## Finding the strain along [1-100] under uniaxial stress that gives Si2Ge (P-3m1) a chosen volume per atom

At which strain along [1-100] under uniaxial stress does the volume per atom of Si2Ge (P-3m1) reach 20.822 Å³, within 0.030 Å³? Calculations with rSCAN in GPAW answer the question. Calculations are available only at -2.4, -1.2, 0, +1.2 and +2.4 %.

Starting at 0 %, the result is 20.968 Å³. The value found up to this point is too high. Stretching a crystal usually gives it more volume, so the search moves to -2.4 %, where the result is 20.666 Å³. By a linear estimate from the last two runs, the target lies at about -1.2 %. The closest setting that can be used is -1.2 %, and it gives 20.815 Å³. Since the value is now within the tolerance, no further runs are needed. The search took three runs in all.

The runs are listed here in the order in which they were made.

| strain (%) | volume per atom (Å³) |
|---|---|
| 0 | 20.968 |
| -2.4 | 20.666 |
| -1.2 | 20.815 |